**Candidates among crystals of space group Cmc2_1 with a prescribed minimum direct gap**

Sought: a crystal among 14 crystals of space group Cmc2_1 whose minimum direct gap is 1.110 eV, within 0.090 eV. The minimum direct gap is obtained with PBEsol in GPAW 26.7.0, for one candidate at a time.

Earlier calculations provide the mean nearest-neighbour distance of every candidate. The values are shown below.

```
candidate  mean nearest-neighbour distance (Å)
Ba2YInSe5                                 2.80
Cu2AuCl3                                  2.29
ScIn2N3                                   2.11
Ti2N2O                                    1.84
Na2S3                                     2.42
ZrSiO4                                    1.69
ScAl2N3                                   1.93
Mg2ZnSe2S                                 2.41
Rb2Se3                                    2.80
TaAlO4                                    1.84
ZnGeO2                                    1.91
AlIn2N3                                   1.98
Mg2PbSe2S                                 2.53
Al2InN3                                   1.94
```

In the earlier results for crystals of space group Cmc2_1, the minimum direct gap was mostly smaller for crystals whose mean nearest-neighbour distance is larger. This trend guided the order in which candidates were examined.

The search begins with Ti2N2O, which gives 2.189 eV.

With the result too high, ScIn2N3 is taken next, as its mean nearest-neighbour distance of 2.11 Å is larger. It gives 1.713 eV.

A straight line through the last two results puts the target at a mean nearest-neighbour distance of about 2.45 Å. Of the remaining candidates, Na2S3 comes closest (2.42 Å), and it gives 1.305 eV.

A straight line through the last two results puts the target at a mean nearest-neighbour distance of about 2.57 Å. Of the remaining candidates, Mg2PbSe2S comes closest with 2.53 Å, and it gives 2.308 eV.

For Mg2PbSe2S, the value moves away from the target, which shows that the mean nearest-neighbour distance is not the only factor. The search is continued nonetheless. Since the value is too high, a candidate with a larger mean nearest-neighbour distance is chosen. Ba2YInSe5 (2.80 Å) gives 1.065 eV.

The target 1.110 eV is thereby met, so this crystal was taken as the one looked for.